At which biaxial strain in the (001) plane does the volume per atom of HgSnSe2 (Cm) come to 26.210 Å³, within 0.006 Å³? This is determined below with PBE+D3(BJ) in VASP 6.6.1. The settings considered here are restricted to -0.5, 0, +0.5 and +1 %.

Starting at −0.5 %, the calculation gives 26.335 Å³.

Since the result at the outermost setting already exceeded the target, only settings on one side were left. The calculation was then repeated with +0.5 %, which gave 26.252 Å³.

From a straight line through the two most recent results, the target is expected at about +1.01 %. The run is made at +1 %, the nearest available setting, and gives 26.211 Å³.

The target is thus reached within the tolerance, and the search was completed after three runs.